We look for a crystal with a bulk modulus of 50 GPa within 3 GPa among 11 crystals that contain tin. Each candidate gets its own MACE-MPA-0 calculation in MACE. We start from the mean nearest-neighbour distance of the candidates, which earlier calculations provide and the following table shows.

```
candidate   structure  mean nearest-neighbour distance (Å)
Fe3Mo3Sn2       P-6m2                                2.560
Mn2AlGaSn2       P4mm                                2.637
GeSn3C2            Cm                                2.283
CuAuSnBi         P3m1                                2.734
Li4Mg2SiSn       Cmm2                                2.728
GeSnS2         P4/mmm                                2.827
MgZn2SnO4          Pm                                2.025
AuPdSn6Bi2         C2                                2.860
MnSnN2           C2/m                                2.277
Sr2ZrSnO6        P4/m                                2.198
Zr2HfSnTe8       P2/m                                2.917
```

Earlier results on crystals that contain tin guide the search. In that group, crystals whose mean nearest-neighbour distance is larger mostly have a lower bulk modulus. First we compute Mn2AlGaSn2 and find a bulk modulus of 66 GPa. The result exceeds the target. Next comes CuAuSnBi, whose mean nearest-neighbour distance is larger at 2.734 Å, and it yields 69 GPa. Contrary to the rule, CuAuSnBi lands further from the target, so other factors besides the mean nearest-neighbour distance matter. We continue. We need a larger mean nearest-neighbour distance and take AuPdSn6Bi2, with 2.860 Å. It returns 48 GPa. That matches the target 50 GPa within the tolerance, and the search stops at this crystal after three runs.